This entry documents a search among 9 crystals that contain niobium for a volume per atom of 10.408 Å³ (tolerance 0.200 Å³), evaluating candidates individually with r2SCAN in the unnamed code.

The following table gives the known mean atomic mass for all candidates.

```
candidate           mean atomic mass (u)
Ta2NbN3 (P-62c)                       83
ZrHf3Nb4N8 (P-6m2)                    69
TiNb2N3 (Cmcm)                        46
ZrTi2NbN4 (P4mm)                      42
NbCoSi2 (Pmmm)                        52
NbMo (P2_1/m)                         94
TiNbGe (P-62m)                        71
Ta2Nb3 (R-3m)                        128
Ta3Nb4VC8 (Cm)                        66
```

In earlier results for crystals that contain niobium, the volume per atom was mostly larger when the mean atomic mass was higher. This tendency is used to select among the candidates.

Calculated first, Ta2Nb3 has a volume per atom of 18.016 Å³. The value is above the target. Next comes a crystal with a lower mean atomic mass: Ta3Nb4VC8, at 66 u. Its result is 11.296 Å³. The straight line through the two most recent results reaches the target at a mean atomic mass of about 58 u. NbCoSi2, whose mean atomic mass of 52 u is nearest, yields 13.030 Å³. For NbCoSi2, the value departed from the target against expectation, which indicates that the mean atomic mass is not the only relevant factor. To bring the result down, a crystal with a lower mean atomic mass is chosen, namely ZrTi2NbN4 at 42 u, and it yields 10.527 Å³. The search therefore ends with this crystal, having required four runs in total.